Here it is shown how the strain along [1-100] under uniaxial stress can be found at which the Fermi velocity of HfWSiC (R3m) equals 3.90 ×10⁵ m/s to within 0.01 ×10⁵ m/s. Each run is a calculation with PBEsol in the unnamed code. For this question, the settings at which runs can be carried out are -2, -1, 0, +1 and +2 %, and no others.

To begin with, a calculation is made at +1 %. It gives 3.87 ×10⁵ m/s. This value is too low. From a single run it cannot be told in which direction to go, so a second run is made at -1 %. It gives 3.94 ×10⁵ m/s. If a straight line is drawn through the last two results, the target is reached at about +0.1 %. The run is made at the nearest available setting, 0 %, and gives 3.90 ×10⁵ m/s. This is within the tolerance, so the search is complete.

A complete list of the runs, in the order in which they were made, is given below.

| strain (%) | mean Fermi velocity (×10⁵ m/s) |
|---|---|
| 1 | 3.87 |
| -1 | 3.94 |
| 0 | 3.90 |